The task: find one of 14 crystals that contain platinum whose bulk modulus is 209.21 GPa, within 7.00 GPa. We calculate candidates one by one with optB88-vdW in SIESTA.

The table below shows the volume per atom for each candidate, taken from earlier calculations.

```
candidate,volume per atom (Å³)
AlPt (CsCl type),15.06
CoPt3 (Cu3Au type),14.74
TiPt3 (Cu3Au type),15.44
PtS2 (CdI2 type),19.05
PdPtS2 (R3m),18.09
ZnAgPt2 (Pmmm),15.75
PtSi (P4/nmm),15.23
TaPtSe4 (P-3m1),23.12
PtSnS4 (C2/m),21.74
NaPt2 (cubic Laves),18.14
Pt3Pb (Cu3Au type),17.87
PtSe2 (CdI2 type),22.23
MnPt3 (Cu3Au type),15.24
FeCoNiPt (Pmmm),12.44
```

The choice follows a trend from earlier results for crystals that contain platinum: a larger volume per atom mostly comes with a lower bulk modulus.

PtSe2 goes first. It gives 40.74 GPa. The result lies below the target. The next candidate needs a smaller volume per atom. We take AlPt (15.06 Å³) and get 173.34 GPa. A straight line through the two latest results points to a volume per atom near 13.12 Å³. The remaining candidate closest to this is FeCoNiPt (12.44 Å³). The calculation yields 212.62 GPa. This is within the tolerance of the target, and the search stops after three runs.